Which share of Fe replaced by Ni gives Fe3Bi3S8 (R-3m) a density of 5.89 g/cm³, within 0.02 g/cm³? This is found by calculation, with PET-OMat-S in UPET 0.3.1. The choice is restricted to 0, 33.3, 66.7 and 100 %.

First run at 100 %: the result is 5.94 g/cm³. The first run used the setting at one end of the range, and its value was too high. Only settings on one side remain, so 66.7 % is next. It gives 5.89 g/cm³. That is within the tolerance, so the search ends here.